# A set substitution energy sought among antimony-doped crystals

Of 13 antimony-doped crystals, one was sought with a substitution energy of 6.668 eV, within 0.200 eV. The substitution energy was calculated candidate by candidate, using r2SCAN in VASP 6.6.1. Values of distance to the site's neighbours from earlier calculations, one per candidate:

\begin{tabular}{lrrr}
\hline
candidate & crystal structure & defect & mean distance to neighbours (Å) \\
\hline
MgZnO2 & Pm & Sb-doped, cell of 24 atoms & 2.256 \\
In2CuAsSe2 & I-4m2 & Sb-doped, cell of 30 atoms & 2.656 \\
Si3Sn & P3m1 & Sb-doped, cell of 36 atoms & 2.577 \\
Nb3Si & Pm-3n & Sb-doped, cell of 32 atoms & 2.935 \\
Hf5Si3 & P6\_3/mcm & Sb-doped, cell of 32 atoms & 2.961 \\
Cd3HgSe2S2 & Pmm2 & Sb-doped, cell of 32 atoms & 2.732 \\
Si3GeSnC3 & P3m1 & Sb-doped, cell of 32 atoms & 2.660 \\
Ga7Te10 & R32 & Sb-doped, cell of 34 atoms & 2.642 \\
MgSe & rock salt & Sb-doped, cell of 32 atoms & 2.835 \\
Nb2VCN2 & P-6m2 & Sb-doped, cell of 24 atoms & 2.281 \\
YAl2Ge2 & P-3m1 & Sb-doped, cell of 30 atoms & 2.724 \\
MgTiO3 & R3c & Sb-doped, cell of 40 atoms & 2.000 \\
In6As5P & P3m1 & Sb-doped, cell of 48 atoms & 2.763 \\
\hline
\end{tabular}

Previous results for antimony-doped crystals had shown that the substitution energy was mostly lower where the distance to the site's neighbours was larger. This was used to pick candidates.

Started with Sb-doped Cd3HgSe2S2, which gave 2.018 eV. Too low, so a crystal with a smaller distance to the site's neighbours was taken next: Sb-doped Nb2VCN2 (distance to the site's neighbours 2.281 Å). It gave 6.217 eV. A linear estimate gave a distance to the site's neighbours of about 2.233 Å for the target. Among the remaining crystals, Sb-doped MgZnO2 (2.256 Å) came nearest. It gave 6.202 eV. Contrary to the guide, Sb-doped MgZnO2 gave a result further from the target, which showed that the distance to the site's neighbours was not all that counted. Search continued. Since the value was too low, the next candidate needed a smaller distance to the site's neighbours. Sb-doped MgTiO3, at 2.000 Å, was run and gave 6.599 eV. Its result lay within the tolerance, so this was the crystal looked for. The search ended after four runs.